A heat capacity at 300 K of 23.95 J/(K·mol of atoms), within 0.06 J/(K·mol of atoms), is sought among 13 crystals that contain cadmium. For this purpose, the candidates are calculated individually with UPET 0.3.1 at the PET-OMAD-S level.

Earlier calculations provide the mean nearest-neighbour distance of every candidate, as summarised in the table below.

```
candidate,mean nearest-neighbour distance (Å)
Cd2TeSe (P-4m2),2.6921
CdHgS2 (R3m),2.5292
Cd4TeSe3 (Cm),2.6576
ZrCdAg2 (Heusler),2.8814
Mg5Cd (P-62m),3.0972
ZnCd3Te4 (P-4m2),2.7504
CaMgCdSb2 (P3m1),2.9211
Mg2CdS3 (I-4m2),2.4587
ZnCd2Se3 (I-4m2),2.5447
Al2CdSe4 (I-4),2.4388
ZnCdTeSe (Pmm2),2.5620
CsCdF3 (cubic perovskite),2.4171
ZnCdSe2 (P-4m2),2.4993
```

Candidates were chosen with reference to earlier results for crystals that contain cadmium, which show that a larger mean nearest-neighbour distance mostly goes with a higher heat capacity at 300 K.

The calculation for ZnCdTeSe, chosen as the first candidate, gives 24.18 J/(K·mol of atoms).

A crystal with a smaller mean nearest-neighbour distance is required because the result lies above the target. ZnCdSe2, with a mean nearest-neighbour distance of 2.4993 Å, is calculated next and gives 23.99 J/(K·mol of atoms).

As this value lies within the tolerance of the target, the search among the crystals was concluded with this candidate.